Goal of this workflow: among 9 crystals that contain lead, find one whose elastic constant C12 is within 3.0 GPa of 28.6 GPa. The candidates are calculated one at a time in SIESTA at the PBEsol level. For reference, the candidates and their mean nearest-neighbour distances from earlier calculations are:

\begin{tabular}{lr}
\hline
candidate & mean nearest-neighbour distance (Å) \\
\hline
Rb2PbClF6 (Fm-3m) & 2.420 \\
MgPbSeS (R3m) & 2.780 \\
TlPbBr3 (cubic perovskite) & 3.158 \\
ZnPbSeS (P3m1) & 2.538 \\
NbPbO3 (cubic perovskite) & 2.189 \\
NiCu2PbS4 (I-4) & 2.260 \\
LiPb (CsCl type) & 3.052 \\
CuPbH4 (P4/mmm) & 1.880 \\
LaAlPbO4 (I4mm) & 2.100 \\
\hline
\end{tabular}

Previous results for crystals that contain lead show elastic constant C12 mostly decreasing as mean nearest-neighbour distance increases, so the candidates are chosen with that in mind.

First up is NiCu2PbS4. The calculation gives an elastic constant C12 of 70.3 GPa.

That is too high, so we move to a crystal with a larger mean nearest-neighbour distance: ZnPbSeS, at 2.538 Å. It gives 28.8 GPa.

This is the crystal we were looking for, and the search ends here.